Finding the biaxial strain in the (010) plane that gives Ta2ReWS8 (Pmm2) a target volume per atom

We search for the biaxial strain in the (010) plane that sets the volume per atom of Ta2ReWS8 (Pmm2) to 18.5 Å³ within 0.1 Å³. Each run uses PBE+D3(BJ) in VASP. Calculations are available only at -1, 0, +1 and +2 %.

At +1 %, the first calculation yields 18.2 Å³.

The current result is too low. It is known that stretching a crystal usually gives it more volume. This points to +2 %, which yields 18.5 Å³.

The target, 18.5 Å³, is thus met within the tolerance. In total the search took two runs.